Aim: among 11 crystals that contain lanthanum, find one with a formation energy of −1.09 eV/atom, within 0.06 eV/atom. Candidates are calculated one by one with PBE in Quantum ESPRESSO 7.5.

Known in advance for all candidates: the mean atomic mass.

| candidate | structure | mean atomic mass (u) |
|---|---|---|
| LaY4As5 | R-3m | 86.9 |
| LiLaSn2O6 | P4/mmm | 47.9 |
| La2Te2BrCl | Pmc2_1 | 108.1 |
| La2MnCoSi2 | P-4m2 | 74.6 |
| La3Se2S | Immm | 101.1 |
| NaLaO2 | I4_1/amd | 48.5 |
| La2CdSn | Amm2 | 127.2 |
| La2AlPt4Si2Ge | P4mm | 121.4 |
| Cs3La3Si2Br4 | Cc | 99.3 |
| LaYS3 | P3m1 | 64.8 |
| LaRh2 | cubic Laves | 114.9 |

Earlier results for crystals that contain lanthanum show that a higher mean atomic mass mostly goes with a higher formation energy. This guides the choice of the next candidate.

1. Run 1: La2CdSn. Result −0.54 eV/atom.
2. A lower mean atomic mass should lower the result. Candidate La2Te2BrCl (108.1 u) gives −1.90 eV/atom.
3. A straight line through the last two results puts the target at a mean atomic mass of about 119.5 u. Nearest among those left: La2AlPt4Si2Ge (121.4 u), giving −1.07 eV/atom.

That matches the target within tolerance. The search ends with this crystal.